Finding the biaxial strain in the (110) plane that gives K2HF (P4/mmm) the wanted band gap

This search looks for the biaxial strain in the (110) plane that gives K2HF (P4/mmm) a band gap of 3.84 eV, within 0.01 eV. All runs use PBEsol in CP2K 2026.2. Runs can only be done at the following settings: 0, +1, +2 and +3 %.

The first result, at 0 %, is 3.88 eV. With the first run at one end of the range and its value too high, the remaining choices all lie on one side. Running +1 % gives 3.84 eV. The target of 3.84 eV is met within the tolerance, and the search ends here.